This search seeks the share of Zn replaced by Cd for which HgZnTe2 (Cm) has a lattice parameter b of 13.38 Å, with a tolerance of 0.03 Å. Each run is a Stillinger-Weber calculation performed in LAMMPS. Within this study, a crystal can be evaluated at 0, 33.3, 66.7 and 100 % only.

The initial setting is 33.3 %. This gives 13.46 Å. The result lies above the target. To establish which way to proceed, the calculation is repeated at 66.7 %, with the result 13.59 Å. A linear estimate from the two latest runs gives approximately 13 %. The nearest available setting is 0 %, where the result is 13.32 Å. The settings 0 % and 33.3 % are neighbours, and the target of 13.38 Å lies between their results, but neither result is within the tolerance. The closer of the two is 0 %, with 13.32 Å. A linear interpolation between them reaches the target at about 14 %.